At which biaxial strain in the (0001) plane does the density of RbLaAsCl (R3m) come to 4.20 g/cm³, give or take 0.01 g/cm³? We answer this with PBEsol runs in VASP. The available settings are limited to -1, -0.5, 0, +0.5 and +1 %, and the answer must be sought among these.

Run 1 at 0 % gives 4.24 g/cm³. +0.5 % is the next setting to try, since the current value is too high and stretching a crystal usually lowers its density. It comes out at 4.22 g/cm³. The linear estimate says about +1.00 %. We ran the nearest available setting, +1 %, and got 4.19 g/cm³. This falls within the tolerance of the target, and the search ends after three runs.